Steering MnAl2O4 (spinel) towards a target volume per atom through the biaxial strain in the (001) plane

The aim here is to find the biaxial strain in the (001) plane at which MnAl2O4 (spinel) has a volume per atom of 10.17 Å³, give or take 0.01 Å³, using calculations with SevenNet-0 in SevenNet. Any answer has to come from a short list, since runs are available at -2.4, -1.6, -0.8 and 0 % and nowhere in between.

The first run, at 0 %, gives 10.23 Å³. So far the value is too high. Since stretching a crystal usually gives it more volume, the next setting to try is -0.8 %, which gives 10.17 Å³. That lies within the tolerance, and no further runs are needed.